### Target electron affinity among films with (11-20) faces

The question is which of 13 films with (11-20) faces reaches an electron affinity of 3.50 eV, within 0.05 eV. I compute the candidates one by one with LDA in SIESTA. The calculations start from structures previously relaxed with PBE. The band gap of each candidate is known from earlier calculations and is listed below.

```
candidate         crystal structure              film  band gap (eV)
SiGe5(11-20)                   P3m1   4.0 Å, H-capped           1.87
Al5As2P3(11-20)                 R3m             5.9 Å           0.29
Ga2SbAs(11-20)                  R3m             8.5 Å           0.77
MgAl2N2(11-20)                 R-3m             6.1 Å           0.89
AlP(11-20)                 wurtzite            11.7 Å           1.77
ZnSiN2(11-20)                   R3m             9.3 Å           1.26
Si5Sn(11-20)                   P3m1   4.0 Å, H-capped           2.00
Ge(11-20)                       R-3  12.5 Å, H-capped           0.23
CaHfPN(11-20)                   R3m             5.3 Å           1.18
ZnTe(11-20)                wurtzite             8.7 Å           2.10
InAs(11-20)                wurtzite             6.5 Å           1.05
AlGaInSb3(11-20)               P3m1             9.0 Å           0.77
Ga3InSb4(11-20)                 R3m            11.2 Å           0.44
```

Among films with (11-20) faces, those with a larger band gap have mostly shown a smaller electron affinity in earlier results. I relied on this when selecting candidates.

1. I start with AlGaInSb3(11-20), whose electron affinity comes out at 4.00 eV.
2. Since the value is above the target, I choose ZnSiN2(11-20), whose band gap is larger at 1.26 eV. Its result is 4.33 eV.
3. Contrary to the rule of thumb, ZnSiN2(11-20) took the value further from the target. The band gap clearly does not decide everything, and I go on. To bring the value down, I pick ZnTe(11-20), with a larger band gap (2.10 eV), and get 3.51 eV.

With this result, the search is complete. This is the crystal I was after.